We search among 12 crystals of space group P3m1 for one with a maximum atomic spin moment of 0.463 μB. A difference of 0.100 μB is allowed. Each candidate is calculated in turn with PBEsol in CP2K. The table shows the density of states near the Fermi level for each candidate. These values come from earlier calculations.

\begin{tabular}{lr}
\hline
candidate & DOS within 0.2 eV of the Fermi level (states/eV per atom) \\
\hline
VAlAsN & 0.50 \\
Ti2MnCN2 & 0.53 \\
MnCoMo2Ge2 & 0.62 \\
ZrHfVSe6 & 0.51 \\
MnCoRu2Ge2 & 0.47 \\
TiNbCrN3 & 0.37 \\
VPbSbN & 0.59 \\
LaTiO3 & 0.47 \\
Cr2SeS & 0.56 \\
CoNi3GePb & 0.81 \\
VMoN2 & 0.70 \\
MnHgSe2 & 0.02 \\
\hline
\end{tabular}

For crystals of space group P3m1, earlier results link density of states near the Fermi level and maximum atomic spin moment. Where the density of states near the Fermi level is higher, the maximum atomic spin moment is mostly smaller. This helps us pick candidates.

1. The first candidate is TiNbCrN3. Its maximum atomic spin moment comes out as 2.529 μB.
2. The result is too high. A crystal with a higher density of states near the Fermi level should help. We choose MnCoMo2Ge2, at 0.62 states/eV per atom, and get 2.938 μB.
3. Against the rule of thumb, MnCoMo2Ge2 takes us away from the target. The density of states near the Fermi level is not the only factor. The search continues. Since the value is too high, the search moves to CoNi3GePb, whose density of states near the Fermi level is higher at 0.81 states/eV per atom. Its result is 0.454 μB.

This crystal meets the target of 0.463 μB. The search ends after three runs.